### Band gap of GaAl3N4 (P3m1) as a function of strain along [0001] under uniaxial stress, and where it meets the target

Using PBEsol in PySCF, I looked for the strain along [0001] under uniaxial stress that brings the band gap of GaAl3N4 (P3m1) to 3.59 eV, to within 0.01 eV. These values were computed on structures that had already been relaxed with LDA. I should say that runs are possible at -0.8, 0, +0.8 and +1.6 % and at nothing in between.

The first setting tried was +1.6 %, and it gave 3.35 eV. The first run was at one end of the available settings, and its result came out too low. That leaves only the settings on one side, so the next run used 0 %, which gives 3.51 eV.

A straight line through the last two runs reaches the target at about -0.80 %. The nearest setting available is -0.8 %, which gave 3.59 eV. This result is close enough to 3.59 eV, so no further runs are needed. The search took three runs in total.

The table below lists every run from the steps above, in the order they were done.

```
strain (%)  band gap (eV)
1.6                  3.35
0                    3.51
-0.8                 3.59
```